From 13 crystals that contain selenium, a crystal with a density of 5.835 g/cm³, within 0.100 g/cm³, was sought. Each candidate was calculated individually with r2SCAN in VASP 6.6.1. The search was guided by the known mean atomic mass of each candidate, given in the table below.

```
candidate            mean atomic mass (u)
ZrHfSe4 (Pmmn)                         98
Ga2Se3 (Pnma)                          75
AlGaIn2Se4 (I222)                      80
Na6ZnSe4 (P6_3mc)                      47
Cs2Ta2Se3S3 (P3m1)                     96
Ga4Te2SeS3 (Cm)                        71
Sc8Te3Se5 (Imm2)                       71
NiSe (P4_2/mmc)                        69
MgZnCd2Se4 (R3m)                       79
Cu6SbAsSe8 (Amm2)                      76
In2TeSe (Fmmm)                        109
LuPb2AsSe6 (P4/mmm)                   114
HgPbSe2 (R-3m)                        141
```

Earlier results for crystals that contain selenium had shown a tendency for those with a higher mean atomic mass to have a higher density as well, and the search made use of this.

The first candidate was Sc8Te3Se5, for which the density came out as 5.264 g/cm³. The value was below the target. A crystal with a higher mean atomic mass, AlGaIn2Se4 at 80 u, was calculated next and yielded 5.094 g/cm³. With AlGaIn2Se4, the value departed from the target, contrary to the guide. Since the mean atomic mass was evidently not the only influence, more candidates were tried. Since the value fell short of the target, the next candidate had a higher mean atomic mass. This was Cs2Ta2Se3S3 (96 u), which gave 5.251 g/cm³. As the last result was too low, the search moved to a higher mean atomic mass and took In2TeSe (109 u), giving 5.819 g/cm³. This matched the target of 5.835 g/cm³ within the tolerance, so this crystal was the one being looked for.